# A screen of crystals that contain scandium for a chosen volume per atom

The question was which of 9 crystals that contain scandium had a volume per atom of 22.07 Å³, within 0.40 Å³. We calculated the volume per atom one candidate at a time, with PBEsol in VASP 6.6.1. The mean atomic mass was already known for every candidate. It is listed below.

```
candidate,mean atomic mass (u)
MgSc2O4 (R3m),25.5
ScTaBO (P-6m2),63.2
LaYSc2O6 (P4/mmm),41.4
Y2Sc4Al3InN10 (C2/m),34.7
Sc3In5N8 (P-4),51.3
Sc2TiSbO6 (R3),35.6
Sc2AlRuO6 (R-3),31.4
Sc7V (P-6m2),45.7
K2ScTlBr6 (Fm-3m),80.7
```

The choice followed earlier results for crystals that contain scandium. In these, the volume per atom was mostly larger where the mean atomic mass was higher.

The first candidate was MgSc2O4. Its volume per atom came out as 12.08 Å³. This was too low. We picked Sc7V, with a higher mean atomic mass of 45.7 u. The result was 22.23 Å³. This crystal met the target of 22.07 Å³. The search ended.